# Finding the pressure at which La2ScInO6 (P2_1/c) reaches a target lattice parameter b

At what pressure does La2ScInO6 (P2_1/c) reach a lattice parameter b of 5.6403 Å, within 0.0060 Å? Calculations with PET-OMAD-S in UPET can answer that, as follows. Only the following settings can be run: 0, 3, 6 and 9 GPa.

At 0 GPa the result is 5.7256 Å. So far the result is too high, and because pressure usually shortens the lattice parameters, the search moves to 3 GPa. That run gives 5.6919 Å.

A linear estimate based on the last two runs suggests 7.6 GPa. The closest setting is 9 GPa, and the calculation there gives 5.6269 Å. The target lies between the results at 3 GPa and 9 GPa, so the next run is at 6 GPa, between the two. It gives 5.6579 Å. Between the neighbouring settings 6 GPa and 9 GPa the result passes through 5.6403 Å, but neither run lands within tolerance, so no setting qualifies. The nearest is 9 GPa, giving 5.6269 Å. A linear estimate between the two places the target near 7.7 GPa.

For reference, the table below lists every run from above in the order they were run.

| pressure (GPa) | b (Å) |
|---|---|
| 0 | 5.7256 |
| 3 | 5.6919 |
| 9 | 5.6269 |
| 6 | 5.6579 |